Among 10 crystals of space group P4/mmm, the one sought has a maximum zone-centre phonon frequency without LO shift of 263.25 cm⁻¹, allowing 20.00 cm⁻¹. Its maximum zone-centre phonon frequency without LO shift is obtained candidate by candidate with r2SCAN in the unnamed code.

The table lists the mean nearest-neighbour distance for each candidate, known from earlier calculations.

```
candidate,mean nearest-neighbour distance (Å)
BaPd2As2,2.7404
Ba2HfPbO6,2.2706
RuMo,2.7311
Cd2TeS,2.8897
Nb5Co4W,2.6619
Ba2ScTaO6,2.1696
KLaHf2S6,2.6626
ZrHfSiB,2.5648
Ti2Al5Mo,2.7478
FeCoPt2,2.6704
```

Within crystals of space group P4/mmm, earlier results link a larger mean nearest-neighbour distance to a lower maximum zone-centre phonon frequency without LO shift in most cases, which guides the choice of candidates.

1. For Ba2HfPbO6, the first candidate, the calculation gives 699.14 cm⁻¹.
2. Too high a value calls for a larger mean nearest-neighbour distance. The candidate BaPd2As2, with 2.7404 Å, is calculated next and gives 216.92 cm⁻¹.
3. On a straight line through the previous two results, the target falls at a mean nearest-neighbour distance of about 2.6953 Å. Next is FeCoPt2 (2.6704 Å), giving 230.13 cm⁻¹.
4. The last two points, taken on a straight line, suggest a mean nearest-neighbour distance of about 2.4949 Å. The best remaining match is ZrHfSiB, with 2.5648 Å, and its result is 441.51 cm⁻¹.
5. Joining the two latest results by a straight line points to a mean nearest-neighbour distance of roughly 2.6539 Å. Nb5Co4W, with 2.6619 Å, is nearest among those left and yields 255.07 cm⁻¹.

Here the crystal that was looked for is found, and no further candidates are needed.